Using HSE06@PBE in GPAW, we vary the biaxial strain in the (0001) plane for MgCdSn2O6 (R3) until its band gap comes to 3.28 eV, within 0.01 eV. The crystal structures were relaxed beforehand with PBEsol. Keep in mind that runs can be done only at -1, -0.5, 0, +0.5 and +1 %.

At 0 %, the first result is 3.33 eV.

This is too high, and one run does not tell us which way to go. A second run at -1 % gives 3.44 eV.

From the last two runs, a linear estimate places the target at about +0.45 %. At +0.5 %, the nearest available setting, we obtain 3.28 eV.

This meets the target of 3.28 eV within the tolerance, so no further runs are needed. In total the search took three runs.